Which of the films that contain zirconium reaches a given minimum direct gap

This part of the data set asks which of 15 films that contain zirconium has a minimum direct gap of 3.93 eV, within 0.10 eV. The minimum direct gap is calculated for one candidate at a time with PBE in VASP. Previous calculations provide the mean nearest-neighbour distance of each candidate. They are summarised in the table below.

```
candidate        crystal structure                    film  mean nearest-neighbour distance (Å)
ZrSiO4(100)                  I-4m2                   3.8 Å                                 1.78
Y2ZrCdO6(001)               P2_1/c                  11.5 Å                                 2.12
ZrO2(100)                 P4_2/mnm                   4.9 Å                                 1.98
Zr2HfO6(010)                     –  8 Å, Hf at the surface                                 2.02
ZrSO(100)                   P4/nmm                   7.2 Å                                 2.29
ZrHf3O8(010)                  Immm                   6.9 Å                                 2.00
ZrSiN2O(010)                    Cc                   8.6 Å                                 1.72
MgZrN2(11-20)                 R-3m                   9.7 Å                                 2.11
Zr2Sn3O10(110)                   –  7 Å, Zr at the surface                                 2.01
Zr2SiSnO8(100)               I-4m2                   3.4 Å                                 1.85
ZrSnSe4(110)                  Imma                  10.9 Å                                 2.61
ZrHfO4(110)                 I4_1/a                   3.6 Å                                 1.99
MgZrO3(11-20)                  R3c                   8.0 Å                                 2.01
BaSrZrHfO6(100)                I-4                   5.9 Å                                 2.11
Sr2ZrSnO6(100)                I4/m                   5.8 Å                                 2.10
```

Among films that contain zirconium, earlier results suggest that the minimum direct gap mostly falls as the mean nearest-neighbour distance rises. The search uses this to choose the next candidate.

Sr2ZrSnO6(100) is calculated first, with a result of 3.04 eV. The last result is too low, so a crystal with a smaller mean nearest-neighbour distance is next: ZrO2(100), whose mean nearest-neighbour distance is 1.98 Å. It gives 4.32 eV. Drawing a straight line through the last two points gives a mean nearest-neighbour distance of roughly 2.02 Å for the target, and the nearest remaining candidate, Zr2HfO6(010) (2.02 Å), yields 1.95 eV. To bring the result up, the search picks a crystal with a smaller mean nearest-neighbour distance: ZrHf3O8(010) (2.00 Å). It gives 3.98 eV. The search stops here, since this crystal is the one that was looked for.